For Ba3ZrSn2O9 (P4/mmm), we search for the biaxial strain in the (001) plane that gives a volume per atom of 15.048 Å³ within 0.040 Å³. The calculations use PBE in VASP 6.6.1. Calculations are possible at -1.2, 0, +1.2 and +2.4 % and at no intermediate or further settings.

The search begins at 0 %, where the result is 14.770 Å³.

The current result is too low. It is known that stretching a crystal usually gives it more volume. The search accordingly steps to +1.2 %, where the value becomes 15.025 Å³. This is close enough to the target of 15.048 Å³, which ends the search after two runs.